Finding the biaxial strain in the (110) plane that gives SnO2 (rutile) the minimum optical phonon frequency we want

The question here is at which biaxial strain in the (110) plane the minimum optical phonon frequency of SnO2 (rutile) reaches 84.5 cm⁻¹, within 2.0 cm⁻¹. We'll answer it with SevenNet-0 calculations in SevenNet. The runs are limited to -2, -1, 0, +1 and +2 %, with nothing in between.

Our first run is at 0 %, and it comes out at 109.9 cm⁻¹.
That's too high, and from one run we can't tell which way to go, so we try +2 %. It gives 123.9 cm⁻¹.
That step took us further off, so we switch sides and try -2 %. It gives 83.8 cm⁻¹.
So we're within the tolerance, and that ends the search.
For the record, interpolation between the runs puts exactly 84.5 cm⁻¹ at about -1.95 %.